Finding the share of Zn replaced by Cd at which Mg3ZnO4 (R-3m) has a given band gap

We want the band gap of Mg3ZnO4 (R-3m) to be 2.71 eV, within 0.06 eV. The question is which share of Zn replaced by Cd gives this. Calculations with vdW-DF in SIESTA answer it. Structure relaxation was done earlier, with PBE. Calculations are available only at 0, 33.3, 66.7 and 100 %.

First, a run at 0 %. This gives 3.47 eV. The first run used a setting at one end of the range, and its value is too high. Only settings on one side remain. The next run uses 33.3 %. It gives 3.04 eV. Draw a straight line through the last two results. It meets the target near 59 %. We run at 66.7 %, the closest setting. The result is 2.67 eV. This meets the target of 2.71 eV within the tolerance. The search took three runs.